A worked example: the mean nearest-neighbour distance of GaIn3Se2S2 (R3m) as a function of the biaxial strain in the (0001) plane

Suppose we need the mean nearest-neighbour distance of GaIn3Se2S2 (R3m) to be 2.5440 Å, to within 0.0020 Å. At which biaxial strain in the (0001) plane does that happen? Calculations with r2SCAN+D3(BJ) in VASP 6.6.1 can tell us. Before you choose, check which settings are available. The calculations exist only for 0, +0.8, +1.6 and +2.4 %.

The first calculation, at 0 %, gives 2.5404 Å. So far the value is too low. Since stretching a crystal usually moves its atoms apart, the next setting should lie on the side this points to, so we try +1.6 %. It gives 2.5559 Å. The runs at 0 % and +1.6 % enclose the target, so we try +0.8 % between them. The result is 2.5481 Å. The search ends without a match. The target of 2.5440 Å lies between the results for 0 % and +0.8 %, which are neighbouring settings, but neither result is within the tolerance. The closer one is 0 %, with 2.5404 Å. A straight line between the two results reaches the target at about +0.37 %.

To keep track of what we did, the next table gathers each run in the order it was made.

| strain (%) | mean nearest-neighbour distance (Å) |
|---|---|
| 0 | 2.5404 |
| 1.6 | 2.5559 |
| 0.8 | 2.5481 |